This experiment searches 11 crystals of four elements for an effective electron mass of 0.55 mₑ, allowing 0.02 mₑ either way. Each candidate is calculated separately with PBEsol, using VASP. The geometries come from a prior relaxation with r2SCAN, a method other than the one used for the properties. The following values of band gap come from earlier calculations on the candidates.

| candidate | structure | band gap (eV) |
|---|---|---|
| Ba4CaSn5O15 | P4/mmm | 0.81 |
| Ba3BPO7 | P6_3mc | 3.48 |
| Mg3Zn2Cd3Se8 | Pm | 1.14 |
| BaSr2Ti3O9 | P-3m1 | 1.75 |
| Zn2Ge2AsP3 | C2 | 0.98 |
| ZrHf2TiO8 | R3m | 1.93 |
| Ba3GaPO7 | P6_3mc | 3.29 |
| Ba2HfPbO6 | P4/mmm | 0.47 |
| Mg3Zn2Cd3S8 | Pm | 1.79 |
| HfAl2SnO6 | P4/mmm | 1.51 |
| Ba3AlPO7 | P6_3mc | 3.37 |

Earlier results for crystals of four elements show that those with a larger band gap mostly have a larger effective electron mass. This guides the choice of the next candidate.

The first run is for HfAl2SnO6 and gives 0.47 mₑ. Because the last result falls short of the target, BaSr2Ti3O9 is taken next for its larger band gap of 1.75 eV. Its result is 0.55 mₑ. This value satisfies the tolerance, and the search among the crystals stops with this one.